Selecting from crystals of four elements by effective electron mass

Target: an effective electron mass of 0.29 mₑ, within 0.02 mₑ. Candidates: 11 crystals of four elements. Method: PBE in VASP 6.6.1, one candidate per run.

Earlier calculations provide the following values of band gap.

| candidate | structure | band gap (eV) |
|---|---|---|
| Hf2Pt2SeS7 | Cm | 0.60 |
| Rb2CdHgF6 | Fm-3m | 1.68 |
| MgPb4Te2Se3 | R3m | 0.47 |
| Ba3CaTi4O12 | Im-3m | 1.74 |
| Na2Sb2TeS3 | Cm | 0.87 |
| Y2Sc3Al3N8 | Cm | 0.94 |
| AlGaCu2O4 | P2/m | 1.28 |
| Sc3Al2InN6 | P3m1 | 1.71 |
| MgIn4CdSe8 | F-43m | 0.33 |
| Zn2Cd6Se5S3 | Cm | 0.71 |
| Y4Ga3BN8 | Pm | 0.55 |

For crystals of four elements, band gap and effective electron mass mostly rise together in earlier results. A larger band gap therefore suggests a larger effective electron mass.

1. The first candidate is Hf2Pt2SeS7. Its effective electron mass comes out at 0.44 mₑ.
2. Too high, so a crystal with a smaller band gap is tried: MgPb4Te2Se3, at 0.47 eV, which gives 0.21 mₑ.
3. By a straight line through the last two points, the target lies near a band gap of 0.52 eV. We take Y4Ga3BN8, with 0.55 eV, and obtain 0.28 mₑ.

This crystal is the one sought, and the search stops.